For InP (zinc blende), which biaxial strain in the (110) plane gives a mean nearest-neighbour distance of 2.52 Å, to within 0.01 Å? Calculations with Vashishta, run in LAMMPS 22 Jul 2025, will tell us. The runs are restricted to -1.2, 0, +1.2 and +2.4 %, and no other settings can be used.

Starting at 0 %, we obtain 2.54 Å. The value so far is too high. Since stretching a crystal usually moves its atoms apart, the next setting should be −1.2 %, which gives 2.52 Å. That is within the tolerance, so the search finishes after two runs.